The question here is simple: which strain along [100] under uniaxial stress gives Lu2Si2O7 (C2/m) a minimum direct gap of 7.307 eV, to within 0.010 eV? We answer it step by step with PBE0@PBE calculations in GPAW. Note for beginners: the structures were not relaxed with the same method. That step was done beforehand with PBEsol. Each calculation has to use one of the settings listed here: -2.4, -1.2, 0, +1.2 and +2.4 %.

We begin at -2.4 %, which gives 7.518 eV. Our first run sat at one end of the range of settings, and the value it gave was too high. The only way forward is towards the other end, so we try -1.2 % next and obtain 7.483 eV. That step was in the right direction but fell short, so we continue to 0 %, which gives 7.437 eV. Using a linear estimate based on the last two runs, the target should lie at about +3.4 %. We try +2.4 %, the nearest available setting, which gives 7.309 eV. We have found it: +2.4 % gives 7.309 eV, close enough to 7.307 eV.